For ZnCd3Te2Se2 (P3m1), the thickness of a film with (11-20) faces is varied until the electron affinity comes within 0.040 eV of 4.037 eV. All runs use PBE in CP2K. Only 4.4, 6.7, 8.9 and 11.1 Å can be used as settings.

The first run, at 4.4 Å, gives 3.286 eV. The search began at the end of the range. That first value was too low. So the remaining settings all lie on one side. Next comes 6.7 Å, which gives 3.727 eV. The last step went the right way but not far enough. The next run is at 11.1 Å, further on. It gives 4.019 eV. That is within the allowed distance from 4.037 eV. The search is complete.